Out of 13 films that contain sulfur, which one has a minimum direct gap of 1.031 eV within 0.080 eV? Candidates are calculated one at a time with r2SCAN in the unnamed plane-wave code to answer this.

Here are the values of mean nearest-neighbour distance for the candidates, all from earlier calculations:

| candidate | crystal structure | film | mean nearest-neighbour distance (Å) |
|---|---|---|---|
| Mg2TeS(10-10) | – | 7 Å, S at the surface | 2.75 |
| SrS3(010) | Aea2 | 4.0 Å | 2.31 |
| Cd2SeS(110) | I-42d | 6.3 Å | 2.52 |
| Na2In3AgS6(010) | C2/m | 5.7 Å | 2.56 |
| MgZn4S5(11-20) | R3m | 7.8 Å | 2.29 |
| LiCuS(101) | P4_2/mmc | 12.7 Å | 2.33 |
| SiS2(110) | I-42d | 13.6 Å | 2.10 |
| Sn3TeSe3S2(110) | – | 8 Å, Te at the surface | 2.60 |
| Cd5TeSeS3(11-20) | R3m | 6.4 Å | 2.54 |
| Pb7Se2S5(010) | C2/m | 8.5 Å | 2.75 |
| Zr5Ti5S2O18(100) | – | 10 Å, S at the surface | 1.96 |
| HgGeS(11-20) | P3m1 | 5.3 Å | 2.51 |
| Ca6Pb4S5F10(11-20) | – | 10 Å, Pb at the surface | 2.38 |

In earlier results for films that contain sulfur, those with a larger mean nearest-neighbour distance have mostly had a smaller minimum direct gap, and this guides the choice here.

The first candidate is Pb7Se2S5(010), and its minimum direct gap comes out at 0.833 eV.

The result is too low, so a crystal whose mean nearest-neighbour distance is smaller comes next. That is Sn3TeSe3S2(110) (2.60 Å), which gives 0.641 eV.

This is a step away from the target for Sn3TeSe3S2(110), which the rule of thumb did not predict, so the mean nearest-neighbour distance is not the whole story. The search continues with the remaining candidates. Being too low, this calls for a candidate with a mean nearest-neighbour distance that is smaller. HgGeS(11-20), at 2.51 Å, gives 1.429 eV.

A straight line through the last two results puts the target at a mean nearest-neighbour distance of about 2.56 Å. Of the remaining candidates, Na2In3AgS6(010) comes closest at 2.56 Å, and it gives 1.041 eV.

Since this meets the target value 1.031 eV, the search is finished.